At what biaxial strain in the (0001) plane does ZnTe (wurtzite) reach a band gap of 1.85 eV, within 0.01 eV? To find out, I run calculations with r2SCAN in VASP 6.6.1. The calculations can be set up at -1.2, 0, +1.2 and +2.4 %, and at no other settings.

First run: at +1.2 %, the value is 1.79 eV. This is below the target. To see how the value responds, I run at -1.2 % as well and get 1.85 eV. The target of 1.85 eV is now met within the tolerance, so the search ends after two runs.